A prescribed mean nearest-neighbour distance for Cu2Ag (P-3m1) and the thickness of a film with (10-10) faces required to reach it

It is asked at which thickness of a film with (10-10) faces the mean nearest-neighbour distance of Cu2Ag (P-3m1) reaches 2.5146 Å, within 0.0006 Å. The question is answered by calculations with r2SCAN in VASP. The settings open to calculation are restricted to 4.7, 7, 9.3 and 11.7 Å.

The first run, at 9.3 Å, gives 2.5162 Å.

The value obtained is too high. To establish which way to go, a further run is carried out at 7 Å, which yields 2.5148 Å. The search therefore ends at 7 Å, whose value of 2.5148 Å satisfies the target of 2.5146 Å.